**Choosing the pressure for a desired electronic permittivity in Ta2O5 (C2/c)**

Using SOGGA as run in VASP, calculations are performed for Ta2O5 (C2/c) at several values of the pressure until its electronic permittivity lies within 0.007 of 5.761. The crystal structures were not relaxed with the method used for the properties but, in a preceding step, with r2SCAN. The calculations are possible at the settings 0, 3, 6 and 9 GPa and at no others.

At 6 GPa, the first run gives a value of 5.805. The value lies above the target. Since one run alone does not indicate the direction to take, a second calculation is done at 0 GPa, which gives 5.712.

A straight line through the last two results reaches the target at about 3.2 GPa. The nearest available setting is 3 GPa, which gives 5.759. This is within the tolerance, and the search ends here after three runs.